Control of density in Ni2Pd3PtSi3 (Amm2) by biaxial strain in the (001) plane

In this example, runs with PET-OMat-S in UPET are made at different settings of biaxial strain in the (001) plane until the density of Ni2Pd3PtSi3 (Amm2) lies within 0.009 g/cm³ of 9.761 g/cm³. The admissible settings are -0.75, 0, +0.75 and +1.5 %, and no values between them are computed.

At 0 %, the starting point, the result is 9.825 g/cm³. The current value is too high, and stretching a crystal usually lowers its density. Accordingly, +1.5 % is chosen next. It gives 9.703 g/cm³. A straight line through the last two points puts the target near +0.79 %. We run at +0.75 %, the nearest available setting, and obtain 9.763 g/cm³. This is within the tolerance, so the search ends.

The table that follows summarizes every run above, ordered as performed.

```
strain (%)  density (g/cm³)
0                     9.825
1.5                   9.703
0.75                  9.763
```